Goal: a volume per atom of 19.85 Å³ (within 0.10 Å³) for Mg2Ge (antifluorite), to be reached by adjusting the isotropic strain. All runs used PBEsol in the unnamed code. Runs were possible only at -3, -2.5, -2, -1.5, -0.5, 0, +0.5, +1, +1.5, +2, +2.5 and +3 %.

Started at 0 %. Result: 21.48 Å³. The value so far was too high. Since a stretched lattice has more volume per atom, the next run used -2 %, on the side this pointed to, and gave 20.22 Å³. A straight line through the last two runs reached the target at about -2.59 %. The nearest available setting was -2.5 %, which gave 19.91 Å³. This result was close enough to the target of 19.85 Å³, within the tolerance, and the search was finished.

The full list of runs, in order of execution, is given below.

| strain (%) | volume per atom (Å³) |
|---|---|
| 0 | 21.48 |
| -2 | 20.22 |
| -2.5 | 19.91 |